The question is at which pressure the lattice parameter b of AlSbP2Br2 (P2/m) reaches 3.803 Å, within 0.005 Å. It is answered by PET-MAD-S 1.6 calculations in UPET 0.3.1. The runs are restricted to 0, 1, 2, 3 and 4 GPa.

At 0 GPa, a value of 3.907 Å is found in the first run. Because pressure usually shortens the lattice parameters, a value that is too high indicates on which side the next setting should lie. The setting 1 GPa was taken and yielded 3.881 Å. From a straight line through the last two results, the target is expected near 4.0 GPa. The run is made at 4 GPa and gives 3.805 Å. This result is accepted, as it falls within the tolerance of the target. The search required three runs.